Searching crystals that contain lithium for a given formation energy

Target: a formation energy of −1.89 eV/atom, within 0.10 eV/atom. Candidates: 12 crystals that contain lithium. Each is calculated in turn with LDA, using Quantum ESPRESSO 7.5.

Each candidate's mean nearest-neighbour distance, as found in earlier calculations, is given in the table.

```json
[
  {"candidate": "Li2SeO", "structure": "P6_3mc", "mean nearest-neighbour distance (Å)": 2.101},
  {"candidate": "LiNbO3", "structure": "C2/m", "mean nearest-neighbour distance (Å)": 1.961},
  {"candidate": "LiInO", "structure": "P4/mmm", "mean nearest-neighbour distance (Å)": 2.114},
  {"candidate": "LiAl2Ru", "structure": "Heusler", "mean nearest-neighbour distance (Å)": 2.565},
  {"candidate": "Li4HgRh2Si", "structure": "R3m", "mean nearest-neighbour distance (Å)": 2.442},
  {"candidate": "LiBrF", "structure": "I4/mmm", "mean nearest-neighbour distance (Å)": 1.971},
  {"candidate": "LiIn2Ru", "structure": "Heusler", "mean nearest-neighbour distance (Å)": 2.750},
  {"candidate": "Li5InTeN2", "structure": "P4/mmm", "mean nearest-neighbour distance (Å)": 2.106},
  {"candidate": "LiGaO2", "structure": "Pna2_1", "mean nearest-neighbour distance (Å)": 1.852},
  {"candidate": "Li2TaSe2", "structure": "P-4m2", "mean nearest-neighbour distance (Å)": 2.515},
  {"candidate": "Li2HfMoO6", "structure": "R-3", "mean nearest-neighbour distance (Å)": 1.921},
  {"candidate": "Li4H3I", "structure": "Pm-3m", "mean nearest-neighbour distance (Å)": 2.458}
]
```

The choice uses a trend from earlier results for crystals that contain lithium: where the mean nearest-neighbour distance is larger, the formation energy is mostly higher. Starting with LiGaO2, the calculation gives −2.32 eV/atom. Too low, so next a crystal with a larger mean nearest-neighbour distance: LiBrF, at 1.971 Å. It gives −1.92 eV/atom. This is the crystal sought, and the search stops here after two runs.